The pressure at which MgCu2 (cubic Laves) reaches a target volume per atom

We want to find the pressure at which the volume per atom of MgCu2 (cubic Laves) reaches 13.56 Å³, within 0.07 Å³. We answer this with calculations using PET-OMat-S in UPET. The runs are limited to 0, 3, 6, 9 and 12 GPa.

We begin with a run at 0 GPa. It gives 14.38 Å³.

The result was too high, so the setting had to change. From physics, pressure lowers the volume per atom. This points to 6 GPa, which gave 13.57 Å³.

This is within the tolerance, and the search is finished.